The question is which of 13 crystals of space group Cm has a shear modulus of 59 GPa, within 4 GPa. The shear modulus is calculated with SevenNet-0 in SevenNet 0.13.0, one candidate after the other.

Earlier calculations provide the mean nearest-neighbour distance for all candidates, as listed here.

```
candidate,mean nearest-neighbour distance (Å)
ZrSiC2,1.9920
Si5Ge3SnC3,2.0520
Hg2SeS,2.6357
Co2CuRu,2.5075
ZnGaAgSe3,2.4771
CrCo10W,2.4577
BaSrIn2O5,2.2154
Hf2Ti3TaN6,2.1565
Y3Sc2InN6,2.3306
MgZnCdO3,2.0327
TaNb3W4Mo4,2.7074
Cd3Hg3Se2S4,2.6042
MnFeNi,2.4031
```

The choice follows a trend seen in earlier results for crystals of space group Cm. When the mean nearest-neighbour distance is larger, the shear modulus is mostly lower.

We start with Co2CuRu. It gives 36 GPa. This is too low. So a crystal with a smaller mean nearest-neighbour distance is next: Y3Sc2InN6, with 2.3306 Å. It gives 83 GPa. A linear estimate from the last two results gives a mean nearest-neighbour distance of about 2.4209 Å. The closest remaining candidate is MnFeNi, at 2.4031 Å. The result is 108 GPa. The result for MnFeNi does not follow the rule of thumb. So mean nearest-neighbour distance does not explain everything. The search continues. Since the result is above the target, the next candidate has a larger mean nearest-neighbour distance. The choice is ZnGaAgSe3 (2.4771 Å), which gives 14 GPa. By a straight line through the last two points, the target lies at a mean nearest-neighbour distance near 2.4417 Å. We pick CrCo10W, with 2.4577 Å. It gives 59 GPa. The search is complete. This is the crystal it was looking for.